Picking one of the crystals of space group Cc by its minimum direct gap

There are 11 crystals of space group Cc to choose from. The target is a minimum direct gap of 1.1 eV, with a tolerance of 0.1 eV. The candidates are calculated one after another with PBE in CP2K. The structures used here come from an earlier relaxation with PBEsol.

The table below shows the known mean atomic mass of each candidate.

| candidate | mean atomic mass (u) |
|---|---|
| HfGe2N4 | 54.3 |
| LiNbSO2 | 32.8 |
| AlAuS3 | 64.0 |
| In3AsP2 | 80.2 |
| SrGa2O4 | 41.6 |
| Ge2N2O | 37.9 |
| TiSiN2O | 24.0 |
| Al3As2P | 43.6 |
| BaPI | 98.4 |
| SiSnN2O | 38.2 |
| Al2InN3 | 35.1 |

The choice of candidate follows earlier results. For crystals of space group Cc, the minimum direct gap mostly falls as the mean atomic mass rises. First, SiSnN2O is calculated. The result is 2.6 eV. The value lies above the target. A crystal with a higher mean atomic mass is therefore next. This is AlAuS3, at 64.0 u. The result is 0.6 eV. From the last two results, a straight line points to a mean atomic mass near 57.5 u. Among those left, HfGe2N4 has the closest value, 54.3 u. The calculation gives 1.6 eV. After three runs, no matching crystal was found. The search rule and the earlier results set the expected mean atomic mass between 54.3 u and 64.0 u. However, no untried candidate has a mean atomic mass in this interval. The nearest result belongs to HfGe2N4, with a value of 1.6 eV.